The question was which of 14 crystals of space group Cm comes to a Debye temperature of 736.80 K, within 20.00 K. I calculated the Debye temperature one candidate at a time with PBE in the unnamed code. Each candidate's mean nearest-neighbour distance was already available from earlier calculations, and the table below lists them.

```
candidate     mean nearest-neighbour distance (Å)
YAlIn2N4                                     2.06
In6SbAs3P2                                   2.64
Al2Ga3InN6                                   1.94
Y2GeSnO7                                     1.92
Cd6TeSe2S3                                   2.62
Cd2Hg3Te3Se2                                 2.75
Al6SbAs3P2                                   2.45
SiGe2Sn                                      2.48
Sn4Te2SeS5                                   2.67
AlGaIn2P4                                    2.43
GaAlN2                                       1.92
CdPb4Te2Se3                                  3.08
ScAlIn4N6                                    2.07
Zn3HgTe2SeS                                  2.51
```

Earlier results for crystals of space group Cm show that those with a larger mean nearest-neighbour distance mostly have a lower Debye temperature, and I used this to guide the choice.

I started with ScAlIn4N6, whose Debye temperature came out at 427.34 K. Being too low, the result pointed to a crystal with a smaller mean nearest-neighbour distance. That was GaAlN2, at 1.92 Å, with a result of 724.83 K. That matches 736.80 K, so this crystal is the one the search was after.